We look for a crystal with a maximum atomic spin moment of 1.2 μB, allowing 0.1 μB. There are 12 candidates, all films with (11-20) faces. The calculations use r2SCAN in VASP, one candidate at a time. All structures had been relaxed with PBE first. That is a different method from the one used here. Each candidate has a known density of states near the Fermi level from earlier calculations. See the table.

<table>
<tr><th>candidate</th><th>crystal structure</th><th>film</th><th>DOS within 0.2 eV of the Fermi level (states/eV per atom)</th></tr>
<tr><td>CoCu(11-20)</td><td>R-3m</td><td>7.5 Å</td><td>0.622</td></tr>
<tr><td>CoNiPd(11-20)</td><td>P3m1</td><td>6.6 Å</td><td>0.767</td></tr>
<tr><td>FePd(11-20)</td><td>R-3m</td><td>9.5 Å</td><td>0.737</td></tr>
<tr><td>FeCo(11-20)</td><td>WC type</td><td>6.2 Å</td><td>0.675</td></tr>
<tr><td>Co2Pd(11-20)</td><td>CdI2 type</td><td>3.9 Å</td><td>0.946</td></tr>
<tr><td>TiIn(11-20)</td><td>WC type</td><td>9.3 Å</td><td>0.650</td></tr>
<tr><td>Co2Ir(11-20)</td><td>CdI2 type</td><td>5.3 Å</td><td>0.891</td></tr>
<tr><td>CdNiSe2(11-20)</td><td>R3m</td><td>4.1 Å</td><td>0.450</td></tr>
<tr><td>AlCoAg(11-20)</td><td>P3m1</td><td>4.2 Å</td><td>0.604</td></tr>
<tr><td>FeNi(11-20)</td><td>R-3m</td><td>3.8 Å</td><td>0.763</td></tr>
<tr><td>PrHg2(11-20)</td><td>P6/mmm</td><td>5.1 Å</td><td>1.595</td></tr>
<tr><td>Ti5Se2S3(11-20)</td><td>–</td><td>8 Å, Se at the surface</td><td>0.339</td></tr>
</table>

Earlier results for films with (11-20) faces show that a higher density of states near the Fermi level mostly goes with a larger maximum atomic spin moment. We use this to choose.

We begin with Co2Pd(11-20) and get 2.1 μB. Above the target. The next candidate, AlCoAg(11-20), has a lower density of states near the Fermi level of 0.604 states/eV per atom. It gives 2.0 μB. This is too high, so we need a lower density of states near the Fermi level. Ti5Se2S3(11-20) has 0.339 states/eV per atom. Its result is 1.2 μB. The result meets 1.2 μB. This is the crystal we sought, found after three runs.